Tuning the mean nearest-neighbour distance of Cd3Hg2Te3S2 (Cm) through the share of Cd replaced by Mg

To find the share of Cd replaced by Mg at which Cd3Hg2Te3S2 (Cm) attains a mean nearest-neighbour distance of 2.6136 Å, within 0.0020 Å, we performed a series of LDA calculations with CP2K 2026.2. Since runs are possible only at 0, 33.3, 66.7 and 100 %, the answer is restricted to these values.

The search started from 100 %, which gives a value of 2.5949 Å. With the first run at the edge of the range giving too low a value, the search could continue in one direction only, and the run at 33.3 % then gave 2.6146 Å. This value lies within the tolerance, so the search was complete after two runs.